Search over share of Sn replaced by Al for a chosen lattice parameter c of SiSn (R-3m)

This entry records a search over share of Sn replaced by Al for SiSn (R-3m). The target is a lattice parameter c of 21.3740 Å, within 0.0200 Å, and each run is a PBEsol calculation in VASP. The available runs cover 0, 7.14, 12.5 and 25 % and nothing in between.

My first calculation is at 12.5 %. It gives 21.3377 Å. Since the result is too low and one point gives no direction, I add a run at 0 %. It gives 21.2208 Å.

The last step went the wrong way, so I try 25 %, on the other side. It gives 21.4327 Å. The search ends without a match. The target, 21.3740 Å, falls between the results for the neighbouring settings 12.5 % and 25 %, and neither of them is close enough. I list 12.5 % as the nearest, with 21.3377 Å. Interpolating linearly between the two, I would expect the target at about 17.3 %.